This search looks for the biaxial strain in the (10-10) plane at which the volume per atom of AlAs (wurtzite) comes to 23.319 Å³, within 0.060 Å³. Each run uses PBEsol in Quantum ESPRESSO. Only the values 0, +1.2, +2.4 and +3.6 % can be sampled in the calculations.

We start at 0 %. The result is 22.895 Å³. The value is too low at this point. We moved to +2.4 %, since stretching a crystal usually gives it more volume. The new value is 23.656 Å³. The last two runs, joined by a straight line, point to about +1.3 %. At +1.2 %, the nearest available setting, the result is 23.278 Å³. This value is close enough to the target. The search is complete after three runs.